### Selecting among crystals that contain cadmium by formation energy

Among 15 crystals that contain cadmium, one with a formation energy of -0.4537 eV/atom, within 0.0400 eV/atom, is wanted. Calculations with PBE in CP2K treat one candidate at a time. For each candidate, the volume per atom is already known from previous calculations. The table below shows these values.

<table>
<tr><th>candidate</th><th>structure</th><th>volume per atom (Å³)</th></tr>
<tr><td>Cd2SnTe3</td><td>I4/mmm</td><td>30.434</td></tr>
<tr><td>ZnCdO2</td><td>P-4m2</td><td>14.619</td></tr>
<tr><td>ZnCdTe2</td><td>R3m</td><td>33.036</td></tr>
<tr><td>Al2Cd3O6</td><td>R3m</td><td>13.011</td></tr>
<tr><td>MgCdTeSe</td><td>P4/mmm</td><td>25.415</td></tr>
<tr><td>CdPtPb</td><td>P4/nmm</td><td>24.562</td></tr>
<tr><td>Cd4TeSe2S</td><td>Amm2</td><td>30.799</td></tr>
<tr><td>CsK3Cd2Hg2Sb4</td><td>Pm</td><td>38.325</td></tr>
<tr><td>ZnCdSe2</td><td>P-4m2</td><td>26.827</td></tr>
<tr><td>CdHgSeS</td><td>P222_1</td><td>28.595</td></tr>
<tr><td>Cd4Se3S</td><td>Pm</td><td>28.941</td></tr>
<tr><td>ZnCdRh4O8</td><td>F-43m</td><td>12.123</td></tr>
<tr><td>Zn3Cd2TeS4</td><td>R3m</td><td>24.389</td></tr>
<tr><td>Zn3Cd4S7</td><td>Imm2</td><td>23.445</td></tr>
<tr><td>Cd2CuO3</td><td>Immm</td><td>12.740</td></tr>
</table>

Earlier work on crystals that contain cadmium shows a common tendency. Those with the larger volume per atom mostly also have the higher formation energy. The next candidate is chosen with this in mind.

1. Starting with Cd2CuO3, we obtain -0.7848 eV/atom.
2. The next candidate, Zn3Cd4S7, has a larger volume per atom of 23.445 Å³, since the last result was too low. It gives -0.6960 eV/atom.
3. The value lies below the target. A larger volume per atom is called for, and CdHgSeS, at 28.595 Å³, gives -0.4289 eV/atom.

The tolerance is satisfied. The search ends with this crystal.